# A survey of bismuth-doped crystals in pursuit of a target maximum gap near the Fermi level

The task is to find, among 11 bismuth-doped crystals, one whose maximum gap near the Fermi level equals 1.5 eV to within 0.1 eV. Candidates are calculated one after another with r2SCAN, using the unnamed plane-wave code.

The table below lists the candidates together with their change in volume per atom, as obtained in earlier calculations.

| candidate | crystal structure | defect | change in volume (%) |
|---|---|---|---|
| Sr3GeO5 | P-43m | Bi-doped, cell of 36 atoms | 3.888 |
| ZnS | zinc blende | Bi-doped, cell of 32 atoms | 3.103 |
| Ca3GeO | Imma | Bi-doped, cell of 30 atoms | 1.197 |
| Ga4CdSb4Se | R3m | Bi-doped, cell of 40 atoms | 1.177 |
| Mg2ZnCdO4 | Pmm2 | Bi-doped, cell of 32 atoms | 5.711 |
| CdCuAgSiTe4 | I-4 | Bi-doped, cell of 40 atoms | 2.502 |
| SiO2 | I-42d | Bi-doped, cell of 48 atoms | 2.889 |
| CdSnO3 | R-3 | Bi-doped, cell of 40 atoms | 1.562 |
| GeS2 | Fdd2 | Bi-doped, cell of 36 atoms | -3.360 |
| Zn2CdHgSe2S2 | Pm | Bi-doped, cell of 32 atoms | 1.376 |
| InCdSbTe | R3m | Bi-doped, cell of 28 atoms | 0.668 |

Previous results for bismuth-doped crystals reveal that the change in volume per atom and the maximum gap near the Fermi level tend to rise together, those with a larger change in volume per atom mostly having a larger maximum gap near the Fermi level. This helps to narrow the search.

Calculated first, Bi-doped Mg2ZnCdO4 has a maximum gap near the Fermi level of 2.1 eV. The result exceeds the target, and the search turns to a smaller change in volume per atom. The choice is Bi-doped Sr3GeO5, at 3.888 %, which yields 1.5 eV. This crystal is therefore the one sought, and the search ends here.